Among 10 crystals of two elements I want to find one with a density of 6.32 g/cm³, within 0.20 g/cm³. The density is computed with PBEsol+SOC in the unnamed plane-wave code for one candidate after another. For every candidate the mean atomic mass is known in advance, as the following table shows.

```
candidate    structure  mean atomic mass (u)
SnTe         rock salt                 123.2
AlRu         CsCl type                  64.0
GaSb       zinc blende                  95.7
PtSe2        CdI2 type                 117.7
CuI             P4/nmm                  95.2
BeSe       zinc blende                  44.0
ScZn         CsCl type                  55.2
MnAl3            Fm-3m                  34.0
LiPb         CsCl type                 107.1
RuOs           WC type                 145.6
```

Earlier results for crystals of two elements show that those with a higher mean atomic mass mostly have a higher density. I use this to guide my choice.

For RuOs, the first candidate, I find 17.73 g/cm³.

Too high, then. I move to BeSe, whose mean atomic mass is lower at 44.0 u, and get 4.33 g/cm³.

A straight line through the last two results puts the target at a mean atomic mass of about 59.1 u. Of the crystals left, ScZn comes nearest, at 55.2 u, and it gives 5.09 g/cm³.

From a linear estimate based on the last two results, the target should lie near a mean atomic mass of 73.3 u. The closest remaining candidate is AlRu (64.0 u). It gives 8.06 g/cm³.

Let me sum up where the search stands after four runs. Judging by the results and the rule I followed, the mean atomic mass I need lies between 55.2 u and 64.0 u. No candidate left untried has a mean atomic mass in that window. The best I found was 5.09 g/cm³, for ScZn.